Here we go through 12 crystals that contain aluminium, calculating the effective electron mass of one at a time with WC in GPAW, until one reaches 0.04 mₑ within 0.01 mₑ. Earlier calculations give the minimum direct gap for every candidate, as listed here.

```
candidate          minimum direct gap (eV)
CsAlS2 (Fd-3m)                       1.842
Al2TeC (I-42d)                       0.630
Al3As2P (P3m1)                       2.081
ScAlGa2N4 (P3m1)                     2.442
TaAlO4 (Cmmm)                        1.845
AlP (zinc blende)                    3.124
Al3Sb2As (I-4m2)                     0.901
GaAlAs2 (R3m)                        0.781
YAlN2 (R-3m)                         2.062
AlIn3P4 (P-43m)                      1.180
AlGaO3 (R3c)                         3.773
AlGa4As5 (I-4)                       0.651
```

The choice is guided by a trend seen in earlier results for crystals that contain aluminium: a larger minimum direct gap mostly means a larger effective electron mass.

Our first choice is YAlN2, with a result of 0.31 mₑ.

Since the value is too high, we move to GaAlAs2, which has a smaller minimum direct gap (0.781 eV). The result is 0.06 mₑ.

A straight line through the last two points reaches the target at a minimum direct gap near 0.679 eV. The best match left is AlGa4As5, with a minimum direct gap of 0.651 eV, which gives 0.04 mₑ.

The search ends here, since this crystal is the one sought.